The question: which of 9 crystals that contain indium has a volume per atom of 12.03 Å³, within 0.60 Å³? The volume per atom is calculated with revTPSS in VASP, one candidate at a time. The mean atomic mass is available for all candidates:

| candidate | mean atomic mass (u) |
|---|---|
| Al5InN6 (Cm) | 28 |
| AlGaInAs3 (P3m1) | 73 |
| AlInO3 (cubic perovskite) | 38 |
| In2AsP (P-4m2) | 84 |
| InCu7 (Fm-3m) | 70 |
| In2Au (antifluorite) | 142 |
| Al3InSbAsP2 (Pm) | 57 |
| In4SbAsP2 (Pmm2) | 90 |
| YGaIn2O6 (R3) | 48 |

We know something from earlier results. In crystals that contain indium, the volume per atom is mostly larger when the mean atomic mass is higher. The search uses this.

1. The first candidate is Al5InN6. Its volume per atom comes out as 11.30 Å³.
2. Below the target, so we move to a higher mean atomic mass. AlInO3 (38 u) yields 9.99 Å³.
3. This goes against the rule of thumb: AlInO3 lies further from the target. The mean atomic mass alone does not decide the outcome. We go on. We are below the target. We pick a crystal with a higher mean atomic mass. That is YGaIn2O6, with 48 u, and it gives 12.45 Å³.

This is the crystal we wanted. No further candidates are needed.